# Finding the biaxial strain in the (110) plane that gives Zr3HfO8 (I-42m) a chosen in-plane stress

For Zr3HfO8 (I-42m), the question is which biaxial strain in the (110) plane brings the in-plane stress to -4.4 GPa within 0.4 GPa. Calculations with PET-OMat-S in UPET were used to find out. Only a fixed set of settings was available for the calculations, namely -1.5, -0.75, +0.75 and +1.5 %, so the answer has to be one of these.

A first run was made at +0.75 %, and the result is 1.8 GPa.

It is known that more stretching needs more tensile stress. As the result up to this point was too high, this pointed towards -0.75 %, which gave -2.1 GPa.

A straight line through the last two runs reaches the target at about -1.63 %. The nearest available setting is -1.5 %, which gives -4.3 GPa.

This lies close enough to the target of -4.4 GPa, and the search was therefore stopped after three runs.